Screening crystals that contain lanthanum for a given elastic constant C33

The question is which of 8 crystals that contain lanthanum has an elastic constant C33 of 61 GPa, within 2 GPa. The elastic constant C33 was calculated for one candidate at a time, with HSE06 in the unnamed code. Earlier calculations provide the mean nearest-neighbour distance for every candidate, as shown in the following table.

| candidate | mean nearest-neighbour distance (Å) |
|---|---|
| La2CdCu (P4/mmm) | 3.243 |
| La2CuAu (P4/mmm) | 3.227 |
| La2Se3 (P-3m1) | 2.996 |
| LaAgO2 (R-3m) | 2.142 |
| LaAlGa (P-6m2) | 2.804 |
| LaZnSi (P6_3/mmc) | 2.718 |
| La2CuPd (P4/mmm) | 3.185 |
| La2CuAg (P4/mmm) | 3.231 |

Earlier results for crystals that contain lanthanum show that those with a larger mean nearest-neighbour distance mostly have a lower elastic constant C33, and this is used to guide the choice of candidates.

1. For the first candidate, LaAgO2, the elastic constant C33 comes out as 192 GPa.
2. Since the result is above the target, I chose a crystal with a larger mean nearest-neighbour distance, namely La2CdCu (3.243 Å), which gave 62 GPa.

This is the crystal in question, and the search ends after two runs.